We are looking among 14 crystals that contain sulfur for one with a Debye temperature of 238 K, give or take 5 K. Candidates are calculated one by one with Stillinger-Weber in LAMMPS.

The mean nearest-neighbour distance for each candidate is already known from earlier calculations:

```
candidate	structure	mean nearest-neighbour distance (Å)
Zn3Cd8HgSe10S2	P1	2.5158
Hg4TeSe2S	P3m1	2.6186
Cd2TeS	Pmn2_1	2.5941
Zn6TeSe2S3	P3m1	2.4080
CdHgSeS	Ima2	2.5601
CdHgTeS	P3m1	2.6015
Cd3HgSe2S2	P3m1	2.5576
Cd2Hg2SeS3	Pmm2	2.5448
Cd5Te2Se2S	R3m	2.6388
Hg3SeS2	R3	2.5514
Zn3CdSeS3	R3m	2.3961
Cd4TeSeS2	P3m1	2.5745
Zn5CdTe2Se3S	Cm	2.4737
ZnS	zinc blende	2.3409
```

The choice is guided by earlier results for crystals that contain sulfur, where a larger mean nearest-neighbour distance usually came with a lower Debye temperature.

The first candidate is Hg4TeSe2S, and its Debye temperature comes out at 159 K. We fell short, so the next pick has a smaller mean nearest-neighbour distance. That is Zn3Cd8HgSe10S2, with 2.5158 Å, giving 262 K. From the last two runs, a linear estimate suggests a mean nearest-neighbour distance near 2.5398 Å. Cd2Hg2SeS3 is closest among the rest at 2.5448 Å, and it comes out at 242 K. So this is the one, and the search ends here.